## Finding the biaxial strain in the (001) plane at which AlInCu2O4 (C2/m) reaches a given band gap

Using AM05 in VASP 6.6.1, we search for the biaxial strain in the (001) plane at which the band gap of AlInCu2O4 (C2/m) lies within 0.006 eV of 0.987 eV. The crystal structures used here had been relaxed beforehand with another method, PBEsol. Runs are available only at -1, -0.5, 0, +0.5 and +1 %, and no intermediate settings may be used.

At 0 %, the starting point, the result is 0.972 eV.
This is too low, and a single run does not tell us which way to go, so we make a second run at +0.5 %. It gives 0.942 eV.
That step made things worse, so the next setting, -1 %, lies on the other side. It gives 1.018 eV.
A straight line through the last two runs reaches the target at about -0.39 %. The nearest available setting is -0.5 %, and it gives 1.000 eV.
The settings -0.5 % and 0 % are neighbours among those available, and the target of 0.987 eV lies between their results, yet neither result falls within the tolerance. The closer of the two is -0.5 %, with 1.000 eV. A straight line drawn between the two results would reach the target at about -0.27 %.